We ask which of 12 crystals that contain nitrogen has a mean nearest-neighbour distance of 1.49 Å, within 0.03 Å. We compute the mean nearest-neighbour distance for one candidate at a time with SevenNet-l3i5 in SevenNet. The following table gives the known mean atomic mass for all candidates.

```
candidate    structure  mean atomic mass (u)
Al2Ga3InN6        P31m                  38.5
GaInN2              Cm                  53.1
Tl12Br8NF         P4/m                 142.0
Ho3ScN4          Pm-3m                  74.5
Al4CSN2          I-42m                  22.5
Al2In4As3N3       P3m1                  65.0
ZrTiSi2N4O2         P1                  28.3
Zr2VN3            Immm                  45.9
Ta2MoCN2          Amm2                  83.0
Y2ScBN4         I4/mmm                  36.2
ScAlN2O8            C2                  19.0
Sc5In2N7          C2/m                  39.5
```

In earlier results for crystals that contain nitrogen, a higher mean atomic mass usually accompanies a larger mean nearest-neighbour distance. Candidates are chosen with this in mind.

The first candidate is Al4CSN2. Its mean nearest-neighbour distance comes out as 1.98 Å. The value lies above the target, so we move to a lower mean atomic mass. ScAlN2O8 has 19.0 u and gives 1.47 Å. This lies within the tolerance, so this crystal is the one looked for.